To find which of 15 crystals of space group P1 reaches a volume per atom of 23.684 Å³ within 0.500 Å³, calculations with MACE-MPA-0+D3(BJ) in MACE are made candidate by candidate. The table below lists the mean atomic mass, already known, for each candidate.

| candidate | mean atomic mass (u) |
|---|---|
| Mg3ZnSi2Ge2O12 | 26.6 |
| Mg5ZnHg2Te4S4 | 76.7 |
| Mg3ZnSi4P8 | 31.2 |
| ZrTiSi2N4O2 | 28.3 |
| Zn2Ag4Si2S7O | 53.7 |
| Mg3ZnSi4As8 | 53.1 |
| Zn4Sn4SbP7 | 67.2 |
| AlIn5WO12 | 51.4 |
| Al4Ga2SbAs3P2 | 54.7 |
| GaInP6O18 | 25.3 |
| SiGe2PbN4O2 | 46.9 |
| HfSiGe2N4O2 | 44.0 |
| Na2ZnSnO4 | 36.8 |
| Mg3ZnSi4N8 | 22.7 |
| Al5InAs2P4 | 43.6 |

Among crystals of space group P1, a higher mean atomic mass has mostly gone with a larger volume per atom in earlier results, and this guides the search.

For Mg5ZnHg2Te4S4, the first candidate, the result is 27.576 Å³.

Next, because the value is too high, comes Al4Ga2SbAs3P2, whose mean atomic mass of 54.7 u is lower. Its result is 22.647 Å³.

Next, because the value is too low, comes Zn4Sn4SbP7, whose mean atomic mass of 67.2 u is higher. Its result is 23.488 Å³.

The crystal thus meets the target within the tolerance, and the search ended.